## Setting the volume per atom of HfPtS4 (P2/m) by varying the biaxial strain in the (100) plane

In this section I look for the biaxial strain in the (100) plane that brings the volume per atom of HfPtS4 (P2/m) to 19.47 Å³, within 0.04 Å³, with calculations done in VASP 6.6.1 at the PBE+D3(BJ) level. Only the settings -3.6, -2.4, -1.2 and 0 % were available for the runs.

Starting at 0 %, the calculation returns 19.74 Å³. It is known that stretching a crystal usually gives it more volume. As the current value was too high, this pointed towards -1.2 %, and that run returned 19.47 Å³. That is within the tolerance, so this run concluded the search.